Which share of Ge replaced by Si gives the wanted shear modulus for GeS2 (P4_2/nmc)

At which share of Ge replaced by Si does the shear modulus of GeS2 (P4_2/nmc) equal 11.78 GPa, within 0.40 GPa? Calculations with MACE-MPA-0+D3(BJ) in MACE 0.3.16 settle it. Only 0, 25, 50, 75 and 100 % can be used. Other settings are not available for runs.

First run: at 100 %, the value is 18.37 GPa. Run one sat at the edge of the available settings. It came out too high. The remaining candidates all lie on one side. Next is 50 %. Its value is 12.96 GPa.

Right direction, too small a step. The search continues at 25 %. It gives 11.52 GPa. This is within the tolerance. The search ends.